Using PBEsol in VASP, we look for the share of Ga replaced by In at which Ga2O3 (R-3c) reaches a maximum zone-centre vibration frequency of 649.56 cm⁻¹, allowing 4.00 cm⁻¹ either way. Only a fixed set of settings is available for runs, namely 0, 25, 50, 75 and 100 %.

Our first run is at 75 %, with a result of 607.86 cm⁻¹. The value is too low, but one run does not show the direction. We try 50 % next and get 632.27 cm⁻¹. Drawing a straight line through the last two results puts the target near 32 %. We run the closest setting, 25 %, and get 648.54 cm⁻¹. This falls inside the tolerance, so the search is finished.